The aim of this search is to find the shear strain between [11-20] and [1-100] at which the band gap of GaInP2 (P3m1) reaches 1.34 eV, within 0.01 eV. Each run is a G0W0@PBE calculation in VASP. The crystal structures used here were relaxed beforehand with PBEsol. The set of settings for which runs can be carried out is fixed to 0, +1.5, +3 and +4.5 %.

The search starts at +4.5 %, where the result is 1.22 eV. With the first run at the edge of the available settings already too low, the search can only continue in one direction. It proceeds to +1.5 %, where the result is 1.34 eV. This result is within the tolerance, so the search ends here.